The task is to find the biaxial strain in the (010) plane at which MgZnO2 (Pm) has a density of 4.178 g/cm³, within 0.009 g/cm³, using PET-OMat-S calculations in UPET. Here the choice is restricted: a run can be set up at -2, -1, 0, +1 and +2 %, but nowhere else.

The search opens at 0 %, with a result of 4.102 g/cm³.

It is well established that stretching a crystal usually lowers its density. Given that the current value is too low, −2 % is the natural next choice, and it yields 4.184 g/cm³.

Close enough: the search is complete.